### Setting the band gap of AlGaIn2N4 (P3m1) by varying the biaxial strain in the (0001) plane

Our question concerns AlGaIn2N4 (P3m1): which biaxial strain in the (0001) plane yields a band gap of 0.395 eV within 0.005 eV? We proceed by running PBEsol calculations in VASP 6.6.1. Calculations are available only at -1.6, -0.8, 0, +0.8 and +1.6 %, so the answer has to be one of these settings.

We begin at +0.8 % and obtain 0.488 eV. We are above the target, but one result is not enough to fix the direction. A run at 0 % gives 0.465 eV. Fitting a straight line to the last two runs puts the target at about −2.43 %. We take −1.6 %, as close as we can get, and find 0.392 eV. Since this is within the tolerance of the target value, the search is complete after three runs.

All of the calculations mentioned so far appear below, listed in the order in which they were run.

\begin{tabular}{lr}
\hline
strain (\%) & band gap (eV) \\
\hline
0.8 & 0.488 \\
0 & 0.465 \\
-1.6 & 0.392 \\
\hline
\end{tabular}